Calculations with PW91 in PySCF 2.15.1 were used to find the strain along the line at right angles to a shortest lattice vector under uniaxial stress that brings the band gap of Bi2I3Br3 (single layer) to 2.577 eV within 0.004 eV. The calculations used crystal structures that had been relaxed with PBE. Within this data set, the setting takes the values 0, +1.2, +2.4 and +4.8 % only.

Starting at 0 %, the calculation gives 2.664 eV. A value that is too high at the very end of the range leaves only the settings on one side to be tried, and the search accordingly moved to +1.2 %, where the result was 2.652 eV. The value approached the target but did not reach it. The next run, at +4.8 %, yields 2.579 eV. The deviation from the target of 2.577 eV is within the tolerance, and the search ends after three runs.